The question addressed here was at which strain along a shortest lattice vector under uniaxial stress the effective hole mass of As4Se3S3 (single layer) would equal 0.56 mₑ to within 0.01 mₑ. It was answered with GLLB-SC calculations in GPAW 26.7.0. Prior to these calculations, the structures were relaxed with PBEsol. The grid of settings comprised 0, +1, +2 and +4 % only.

Starting at 0 %, we obtained 0.53 mₑ.

A value that was too low came from the first run, which used an extreme setting. The remaining settings all lay on one side, so +1 % was taken next, with a result of 0.56 mₑ. The target was met at +1 %, where the calculation gave 0.56 mₑ.